## Which of the crystals that contain germanium meets the mean nearest-neighbour distance target

Among 11 crystals that contain germanium, one with a mean nearest-neighbour distance of 2.53 Å, within 0.03 Å, is sought. Each candidate gets its own WC calculation in SIESTA.

Each candidate is listed with its mean atomic mass, which is already known.

```
candidate          mean atomic mass (u)
Si2GeSn (P-4m2)                      62
GeSnSe4 (I-4)                        85
ZnCdGe2O6 (R3)                       42
Ge9Pb (R3m)                          86
Zn2SiGeN4 (Pc)                       36
GeBiSbTe4 (I-4m2)                   131
Nb4GeC3 (P-43m)                      60
NbGe3O8 (Cmmm)                       37
GeBiSbS4 (I-4m2)                     76
SnGeSiC (R3m)                        58
NiRuGe2 (P4/mmm)                     76
```

For crystals that contain germanium, earlier calculations found a larger mean nearest-neighbour distance mostly where the mean atomic mass is higher. The next candidate is picked on that basis.

The search begins with SnGeSiC, whose mean nearest-neighbour distance is 2.11 Å. Since the value is too low, Ge9Pb is tried next for its higher mean atomic mass of 86 u. It gives 2.51 Å. That matches the target of 2.53 Å within the tolerance. Search done after two runs.